Calculations with PET-OMat-S in UPET 0.3.1 are used to identify, among 16 crystals of space group R-3m, a crystal with an elastic constant C11 of 50 GPa, within 10 GPa. Candidates are taken one at a time. The mean nearest-neighbour distance of each candidate, known from earlier calculations, is listed in the following table.

```
candidate	mean nearest-neighbour distance (Å)
Cu5Ru	2.394
V2SiC	2.173
GaTlFe2Co4	2.443
Zn3In2	2.733
Co3Cu3Sn2	2.558
Zr2FePd3	2.707
W2SiC	2.273
Zn6GaBi	2.708
Ru3W2	2.744
Ni2Cu5	2.515
CoNi6Pt	2.401
Ag3Pd3Sn2	2.769
SrLi2Ga	2.845
MnW3	2.697
AlCoCu2	2.555
Au3Pd3Sn2	2.780
```

Earlier results for crystals of space group R-3m show that a larger mean nearest-neighbour distance mostly goes with a lower elastic constant C11. This tendency guided the choice of candidates.

Ag3Pd3Sn2 is calculated first and gives 160 GPa.

The value exceeds the target. The next candidate therefore has a larger mean nearest-neighbour distance: SrLi2Ga, at 2.845 Å, which gives 46 GPa.

As the result lies within the tolerance, the search ended with this crystal.